For MoTeSe (P-6m2), which biaxial strain in the (0001) plane brings the density to 7.255 g/cm³, within 0.020 g/cm³? We calculate it with LDA, using SIESTA. The settings we can actually compute are 0, +1.2, +2.4 and +3.6 %, and no others.

Starting from 0 %, we obtain 7.633 g/cm³. The current value is too high, and stretching a crystal usually lowers its density. So the next run uses +1.2 %. The result is 7.498 g/cm³.

Drawing a line through the last two points puts the target near +3.4 %. We take +3.6 %, the closest option, and get 7.241 g/cm³. That is inside the tolerance. No further runs are needed.